We now ask at which share of Al replaced by Zn the density of states near the Fermi level of TiNbAl6 (C2/m) reaches 0.316 states/eV per atom, to within 0.006 states/eV per atom, and we answer this with calculations using PBEsol in VASP. We should keep in mind that runs are possible only at 0, 5.56, 8.33 and 16.67 %.

Our first run is made at 5.56 % and returns 0.358 states/eV per atom. Since the result is too high and one point does not reveal the direction, we try 16.67 % next and obtain 0.431 states/eV per atom. The last step went the wrong way, so we turn to the other side, to 0 %. It gives 0.318 states/eV per atom. That falls within the tolerance, so no further runs are needed, and the search is complete after three runs.